### Target band gap for MgO (rock salt): scan of shear strain between [001] and [110]

Sought: the shear strain between [001] and [110] at which MgO (rock salt) has a band gap of 4.710 eV, within 0.009 eV. Calculations with WC in FLEUR. Before these calculations, all structures were relaxed with r2SCAN. Runs are possible only at 0, +1.5, +3 and +4.5 %.

Run 1 at +1.5 %: 4.656 eV. The value is too low, and the direction is not yet known. A second run at +4.5 % gives 4.525 eV. The last two runs, joined by a straight line, put the target near +0.3 %. At 0 %, the closest setting available: 4.715 eV. That matches 4.710 eV within tolerance, and the search stops here, after three runs.

Below are all runs, in the order they were made.

```
strain (%)  band gap (eV)
1.5                 4.656
4.5                 4.525
0                   4.715
```